Selection of a crystal by minimum direct gap from crystals with the half-Heusler structure that contain antimony

The target was a minimum direct gap of 1.50 eV, within 0.04 eV, among 8 crystals with the half-Heusler structure that contain antimony. Each candidate was calculated separately with HSE06 in VASP 6.6.1. Before these calculations, all structures had been relaxed using PBEsol.

For all candidates, the mean atomic mass had been known in advance:

```
candidate  mean atomic mass (u)
YPtSb                    135.25
LuNiSb                   118.47
NbFeSb                    90.17
ZrCoSb                    90.64
TiRhSb                    90.85
TaFeSb                   119.52
ScPtSb                   120.60
LaNiSb                   106.45
```

Since earlier results for crystals with the half-Heusler structure that contain antimony had mostly paired a higher mean atomic mass with a smaller minimum direct gap, this relation was used to pick the next candidate. Calculation began with YPtSb, whose minimum direct gap came out at 1.02 eV. The result fell short of the target, and ScPtSb, whose mean atomic mass was 120.60 u, was chosen for its lower mean atomic mass. It gave 1.50 eV. This crystal was the one sought, and no further candidates were examined.